The question here is at which strain along [001] under uniaxial stress the density of LuScTa2O8 (P2) comes to 7.869 g/cm³, to within 0.007 g/cm³. Calculations with PBE in VASP are used to find it. Calculations can be run only at the settings -1.5, 0, +1.5 and +3 %.

A first run at +3 % gives a value of 7.819 g/cm³. The result is too low. Physics helps with the next choice here: stretching a crystal usually lowers its density. Following this, we move to 0 %, which gives 7.910 g/cm³. If we draw a straight line through the last two results, it meets the target near +1.4 %. We therefore run at +1.5 %, the closest available setting, and obtain 7.865 g/cm³. This value is close enough to the target, so the search is finished.